**Biaxial strain in the (0001) plane needed for a chosen volume per atom in MgZnO2 (P3m1)**

I want the biaxial strain in the (0001) plane at which the volume per atom of MgZnO2 (P3m1) reaches 11.981 Å³, within 0.030 Å³. I calculate it with PBE in SIESTA. Runs are possible at -4.5, -3, -1.5 and 0 % only.

First run, at -1.5 %: 12.181 Å³. So far the result is too high. I know that stretching a crystal usually gives it more volume. That points to -4.5 %, and there I got 11.781 Å³.

A straight line through the last two runs reaches the target at about -3.0 %. The nearest setting available is -3 %, which gives 11.996 Å³. That meets the target of 11.981 Å³, and I end the search.